Which of the crystals that contain indium has the desired minimum direct gap?

To find a minimum direct gap of 1.42 eV, within 0.03 eV, among 9 crystals that contain indium, I ran PBE calculations in Quantum ESPRESSO for one candidate after another. The table below gives the formation energy of the candidates, taken from earlier calculations.

```
candidate,structure,formation energy (eV/atom)
CaIn2Se4,I-42m,-0.88
KInSe2,I-42d,-0.89
Y3Al3In2N8,Cm,-0.92
Sc2AlIn2BN6,Cm,-0.79
Sc2AlInN4,Pmmm,-1.08
Sc2GaIn3N6,Cm,-0.43
GaInAsP,Pmc2_1,-0.29
Al2GaIn2N5,R3m,-0.51
YScIn2N4,P3m1,-0.76
```

Earlier results for crystals that contain indium show that those with a higher formation energy mostly have a smaller minimum direct gap, and this is used to guide the choice of candidates.

The calculation for Sc2GaIn3N6, the first candidate, gives 0.79 eV. Too low, so KInSe2 was next, as its formation energy of −0.89 eV/atom is lower. The result was 1.40 eV. This crystal is therefore the one that was sought.